Here are 12 crystals of space group R-3c. We want one whose maximum zone-centre phonon frequency without LO shift comes to 1412.85 cm⁻¹, within 20.00 cm⁻¹. Candidates are calculated one after another with PBE in VASP.

The mean atomic mass of each candidate is known in advance, as the table shows:

```
candidate  mean atomic mass (u)
LiBiSe3                    90.6
LaAlO3                     42.8
YGaO3                      41.3
YAlO3                      32.8
Ba4PdO6                    68.3
LiBiS3                     62.4
AlF3                       21.0
In2S3                      65.2
Bi2O3                      93.2
MgCO3                      16.9
Ga2O3                      37.5
AlCl3                      33.3
```

For crystals of space group R-3c, the mean atomic mass and the maximum zone-centre phonon frequency without LO shift tend to move in opposite directions. Earlier results show that a higher mean atomic mass mostly means a lower maximum zone-centre phonon frequency without LO shift. The search follows that hint.

The search opens with Bi2O3. Its maximum zone-centre phonon frequency without LO shift is 496.80 cm⁻¹.

The result falls short. We turn to a crystal with a lower mean atomic mass: MgCO3, at 16.9 u. Its result is 1415.79 cm⁻¹.

It lies within the tolerance, so this is the crystal that was sought. The search took two runs.